The aim is to find, among 15 crystals that contain oxygen, one with a density of 7.318 g/cm³ to within 0.200 g/cm³. Candidates are calculated one after another using PBEsol in VASP. The table below gives the mean atomic mass of each candidate, which is available in advance.

```
candidate                 mean atomic mass (u)
LiPbO3 (R3c)                                52
SiO2 (Cmcm)                                 20
BaO2 (I4/mmm)                               56
YBiO2F2 (P-4m2)                             61
SrMg3O4 (P4/mmm)                            28
Ta3Au2AsO13 (Cm)                            64
NiO (P4_2/mnm)                              37
TiO2 (P2_1/m)                               27
SrVO3 (cubic perovskite)                    37
TiSi3O8 (Cmmm)                              22
PbO (rock salt)                            112
MgO (NiAs type)                             20
Ti3O4 (I4/mmm)                              30
CaO (rock salt)                             28
TiO (P1)                                    32
```

Previous results show a trend within crystals that contain oxygen: a higher mean atomic mass mostly goes with a higher density. The search uses this to choose.

Calculation begins with Ta3Au2AsO13, which gives 7.736 g/cm³.

A lower mean atomic mass is needed after this high result, and BaO2, at 56 u, is calculated next, giving 5.708 g/cm³.

Joining the last two results by a straight line gives a mean atomic mass of roughly 62 u for the target. With a mean atomic mass of 61 u, YBiO2F2 is the closest of those left, and its result is 7.356 g/cm³.

This crystal is therefore the one sought, and the search ends.